The share of Cd replaced by Sr is sought at which CdF2 (fluorite) has a volume per atom of 12.91 Å³ within 0.20 Å³. Each run is a PET-MAD-S 1.6 calculation in UPET. Calculations are available only at 0, 25, 50, 75 and 100 %.

A first run at 100 % yields 16.22 Å³. Since the first run, at an extreme setting, came out too high, only the settings on one side remain. Setting 50 % follows and gives 14.51 Å³. By a straight line through the last two results, the target lies at about 3 %. Run at the nearest setting, 0 %: 13.00 Å³. The result is within the tolerance, so the search stops here, after three runs.